Question: which pressure brings the lattice parameter c of InAlN2 (P-4m2) to 4.670 Å, within 0.003 Å? Method: PBEsol+D3 in SIESTA 5.4.2. No setting other than 0, 1.5, 3 and 6 GPa is open for a run.

First run: 4.678 Å at 1.5 GPa.

So far the result is too high. Since pressure usually shortens the lattice parameters, the search moves to 3 GPa. The value there is 4.663 Å. The results for 1.5 GPa and 3 GPa lie on either side of 4.670 Å. These two settings are neighbours, so nothing lies between them. Neither is close enough. 3 GPa comes closest, with 4.663 Å. Interpolating in a straight line gives about 2.3 GPa.